Matching a target volume per atom across crystals that contain scandium

Among 15 crystals that contain scandium, we look for a volume per atom of 10.92 Å³, within 0.60 Å³. One candidate at a time, MACE-MPA-0 calculations in MACE give the volume per atom. The table lists the mean atomic mass of each candidate, which is already known.

| candidate | mean atomic mass (u) |
|---|---|
| ScTaNbAlO8 (P2) | 39 |
| La2YScO6 (Pm) | 51 |
| ScInCu2O4 (P-3m1) | 44 |
| ScGaB2N4 (Amm2) | 24 |
| YScN2 (P4/mmm) | 40 |
| Ba2ScNbO6 (Amm2) | 51 |
| Lu3ScS4 (Pm-3m) | 87 |
| Sc2GeTe2S2 (I-4m2) | 69 |
| Y2ScBN4 (Cm) | 36 |
| ScAl2N3 (Cc) | 23 |
| Sc2GaInN4 (P4/mmm) | 41 |
| CsScPBr (R3m) | 72 |
| LaSc4AlN6 (C2/m) | 36 |
| Sc2PdSnO6 (P-6m2) | 41 |
| ScTi2CuO6 (I-42m) | 30 |

Earlier results for crystals that contain scandium suggest a rule of thumb. If the mean atomic mass is higher, the volume per atom is mostly larger as well, and this steers the search.

Our first calculation, for Sc2PdSnO6, yields 12.76 Å³.

The result is too high. Next comes Y2ScBN4, whose mean atomic mass is lower at 36 u, and it yields 17.56 Å³.

Contrary to the rule of thumb, the value for Y2ScBN4 lies further off, so the mean atomic mass is not the whole story. We need a lower result, so we take ScGaB2N4, with a lower mean atomic mass of 24 u. The calculation gives 9.11 Å³.

A straight line through the last two results puts the target at a mean atomic mass of about 27 u. Of the crystals left, ScTi2CuO6 comes nearest, with 30 u. It gives 10.82 Å³.

This crystal meets the target of 10.92 Å³, so the search ends after four runs.